## The elastic constant C44 across crystals of space group I4/mmm that contain chlorine: locating a target value

We search 8 crystals of space group I4/mmm that contain chlorine for one with an elastic constant C44 of 6 GPa within 1 GPa, calculating elastic constant C44 with PET-OMat-S in UPET for one candidate at a time.

The volume per atom of the candidates, known from previous calculations, is listed below.

```json
[
  {"candidate": "Li5BrCl4", "volume per atom (Å³)": 17.854},
  {"candidate": "Li3BrCl2", "volume per atom (Å³)": 18.400},
  {"candidate": "Sc2TiS4Cl2", "volume per atom (Å³)": 28.870},
  {"candidate": "Ag3AuCl4", "volume per atom (Å³)": 22.232},
  {"candidate": "Na3AuCl4", "volume per atom (Å³)": 22.702},
  {"candidate": "Na5BrCl4", "volume per atom (Å³)": 24.065},
  {"candidate": "K3Co2Cl7", "volume per atom (Å³)": 25.558},
  {"candidate": "K3Cd2Cl7", "volume per atom (Å³)": 30.222}
]
```

The selection is guided by earlier results for crystals of space group I4/mmm that contain chlorine: in these, the elastic constant C44 mostly falls as the volume per atom rises.

The first candidate, Li3BrCl2, gives an elastic constant C44 of 22 GPa. The next candidate, Sc2TiS4Cl2, has a larger volume per atom of 28.870 Å³, chosen because the last result was too high. Its result is 11 GPa. Since the result is too high, the next candidate has a larger volume per atom. K3Cd2Cl7, with 30.222 Å³, gives 6 GPa. This crystal meets the criterion. The search ends after three runs.